### Search among crystals that contain indium for a given effective electron mass

Of 12 crystals that contain indium, one with an effective electron mass of 0.718 mₑ, within 0.030 mₑ, is sought. Each candidate is calculated in turn with PBE+D3(BJ) in VASP 6.6.1. The minimum direct gap of each candidate is known from earlier calculations:

| candidate | minimum direct gap (eV) |
|---|---|
| GaInS2 (P6_3mc) | 1.0 |
| ZnIn2S4 (R3m) | 0.3 |
| InTeCl (P6_3mc) | 0.8 |
| LiInP2O6 (C2) | 2.6 |
| Ga5In3TeSe7 (Cm) | 0.5 |
| InSb3S6 (R3m) | 0.4 |
| GaIn3Se4 (Cm) | 0.3 |
| Ga3In9TeSe6S5 (P31m) | 0.6 |
| InSbI6 (R3) | 1.7 |
| LiInNF (R3m) | 0.9 |
| Al2Ga2InAs5 (I-4m2) | 0.6 |
| InAuCl4 (R-3m) | 1.6 |

In earlier results for crystals that contain indium, the effective electron mass is mostly larger where the minimum direct gap is larger. This is used to select among the candidates.

1. For Ga5In3TeSe7, the first candidate, the effective electron mass is 0.087 mₑ.
2. The result falls short of the target. Next: InAuCl4, whose minimum direct gap is larger (1.6 eV). Result: 0.729 mₑ.

The result matches the target 0.718 mₑ, so this is the crystal looked for. The search stops after two runs.